At which thickness of a film with (010) faces does the density of states near the Fermi level of CuAuSn2 (Pnnm) reach 0.53 states/eV per atom, within 0.01 states/eV per atom? Calculations with rev-vdW-DF2 in CP2K answer this. The crystal structures were relaxed beforehand with PBEsol. Runs can only be done at 3.6, 7.3, 10.9 and 14.6 Å.

The first setting is 7.3 Å, and it gives 0.51 states/eV per atom. The result is too low, but a single run does not show the direction. The next run, at 3.6 Å, gives 0.54 states/eV per atom. This meets the target. At 3.6 Å the value is 0.54 states/eV per atom, close enough to 0.53 states/eV per atom. It took two runs.